The biaxial strain in the (001) plane at which MgZnW2O8 (P2) attains a density of 6.89 g/cm³, within 0.02 g/cm³, is sought through calculations with PBE in VASP 6.6.1. The runs are restricted to 0, +1, +2 and +3 %.

Run one, at 0 %, gives 7.12 g/cm³. The result is too high, and because stretching a crystal usually lowers its density, the correction points toward +1 %. The run there gives 7.03 g/cm³.

A straight line through the last two runs reaches the target at about +2.6 %, and the nearest available setting, +3 %, gives 6.85 g/cm³. With the target bracketed by +1 % and +3 %, a run at +2 % yields 6.94 g/cm³. No available setting reaches the target of 6.89 g/cm³. The neighbouring settings +2 % and +3 % give results on either side of it, but neither lies within the tolerance. The closest is +3 %, with 6.85 g/cm³, and a straight line between the two results reaches the target at about +2.6 %.